### Zr2Ge2SnC (I-4m2): solving for the biaxial strain in the (001) plane that yields a given density of states near the Fermi level

The question here is at which biaxial strain in the (001) plane the density of states near the Fermi level of Zr2Ge2SnC (I-4m2) reaches 0.500 states/eV per atom, within 0.010 states/eV per atom. We answer it with PBE calculations in CP2K. You can choose from -4.5, -3, -1.5 and 0 %. Other settings cannot be run.

We start at 0 % and get 0.434 states/eV per atom. With the first run at the end of the range already too low, every remaining candidate lies on one side. The workflow picks -3 % and obtains 0.496 states/eV per atom. This is within the tolerance of the target, so the search stops here.